This section searches for the pressure at which Ba2ZrTiO6 (P4/mmm) has a band gap of 3.79 eV, within 0.01 eV. The runs use HSE06 in VASP. For the crystal structures, a prior relaxation with PBE was used. Results are available for 0, 4, 8 and 16 GPa, and nowhere in between.

The search opens with a run at 0 GPa, which gives 3.65 eV.

With the first run at an extreme setting and a result below the target, there is no room to go further out. The search continues with 8 GPa and obtains 3.79 eV.

Since this lies within the tolerance of the target, no further runs are needed.